Which of these 9 crystals of three elements reaches an effective electron mass of 0.31 mₑ, to within 0.03 mₑ? To find out, we run PBE calculations in Quantum ESPRESSO, one crystal after another. We started from structures that had been relaxed with LDA.

The table below lists the band gap of each candidate, taken from earlier calculations.

```
candidate  structure  band gap (eV)
InAlN2          P3m1            1.0
ZrHf3O8         C2/m            4.0
Li5AuCl6        C2/m            3.1
ScInN2          P3m1            1.6
Ga5As3P2       I-4m2            1.2
Sc2ZnO4       spinel            3.2
Al3InN4        Pm-3m            2.2
Ga2AsP          P3m1            1.2
YAl3O6            R3            5.3
```

In earlier results for crystals of three elements, the effective electron mass was mostly larger where the band gap was larger. We use that to pick the next candidate.

1. First up is ZrHf3O8. The calculation gives an effective electron mass of 0.79 mₑ.
2. That is too high, so we move to a crystal with a smaller band gap: ScInN2, at 1.6 eV. It gives 0.21 mₑ.
3. Going by a straight line through the last two points, the target should sit at a band gap of about 2.0 eV. The best match still available is Al3InN4, with 2.2 eV. Its result is 0.36 mₑ.

This is where the search stops. Judging by the results and the guiding rule, a matching crystal would have a band gap somewhere between 1.6 eV and 2.2 eV. Among the candidates not yet tried, none lies there. The closest result so far is 0.36 mₑ, for Al3InN4.